The task is to pick out, from 16 crystals that contain nitrogen, one that has a maximum zone-centre phonon frequency without LO shift of 612 cm⁻¹ within 20 cm⁻¹. We calculate the maximum zone-centre phonon frequency without LO shift for a single candidate at a time with SevenNet-l3i5, run in SevenNet 0.13.0.

For each candidate we also know the mean nearest-neighbour distance from previous calculations. These values are collected in the following table.

```json
[
  {"candidate": "TiSnN2", "structure": "R-3m", "mean nearest-neighbour distance (Å)": 2.2290},
  {"candidate": "AlGa3In2N6", "structure": "P3m1", "mean nearest-neighbour distance (Å)": 1.9813},
  {"candidate": "Zr5TiN6", "structure": "P-3m1", "mean nearest-neighbour distance (Å)": 2.2707},
  {"candidate": "YSc2N3", "structure": "I4/mmm", "mean nearest-neighbour distance (Å)": 2.2376},
  {"candidate": "Zr2Hf2CN2", "structure": "R3m", "mean nearest-neighbour distance (Å)": 2.2782},
  {"candidate": "Mg2SiGeN4", "structure": "Pc", "mean nearest-neighbour distance (Å)": 1.8718},
  {"candidate": "NbN", "structure": "rock salt", "mean nearest-neighbour distance (Å)": 2.2264},
  {"candidate": "GaN", "structure": "rock salt", "mean nearest-neighbour distance (Å)": 2.1373},
  {"candidate": "In5As4N", "structure": "Cm", "mean nearest-neighbour distance (Å)": 2.4865},
  {"candidate": "Zr2TeN", "structure": "Pmm2", "mean nearest-neighbour distance (Å)": 2.5438},
  {"candidate": "Nb7CrN8", "structure": "P-3m1", "mean nearest-neighbour distance (Å)": 2.2241},
  {"candidate": "Ga6InSb5N2", "structure": "R3m", "mean nearest-neighbour distance (Å)": 2.3935},
  {"candidate": "ZrHfCrN3", "structure": "Imm2", "mean nearest-neighbour distance (Å)": 2.0003},
  {"candidate": "HfSiN2O", "structure": "Cc", "mean nearest-neighbour distance (Å)": 1.7346},
  {"candidate": "TiMoN", "structure": "I4_1md", "mean nearest-neighbour distance (Å)": 2.0722},
  {"candidate": "Hf5CN4", "structure": "R-3m", "mean nearest-neighbour distance (Å)": 2.2645}
]
```

A helpful pattern comes from earlier results for crystals that contain nitrogen: when the mean nearest-neighbour distance is larger, the maximum zone-centre phonon frequency without LO shift is mostly lower. We use this to decide where to look.

Our first choice is Hf5CN4. Its maximum zone-centre phonon frequency without LO shift turns out to be 582 cm⁻¹. That falls short of the target, so we move to a smaller mean nearest-neighbour distance and calculate YSc2N3 (2.2376 Å). The result is 601 cm⁻¹. With this result we have found the crystal we were after, and no further calculations are needed. In total, the search for 612 cm⁻¹ took two runs.